The aim here is to find the pressure at which YAl2 (cubic Laves) has a volume per atom of 20.23 Å³, within 0.03 Å³, using MACE-MPA-0 calculations in MACE 0.3.16. Only the settings 0, 0.5, 1 and 2 GPa are available for runs in this workflow.

Starting at 0 GPa gives a value of 20.37 Å³. At this point the result is too high. It is known that pressure lowers the volume per atom, so the search moves to 1 GPa, obtaining 20.09 Å³. A straight line through the last two runs reaches the target at about 0.50 GPa. The nearest available setting is 0.5 GPa, which gives 20.23 Å³. This meets the target of 20.23 Å³ within the tolerance, which concludes the search.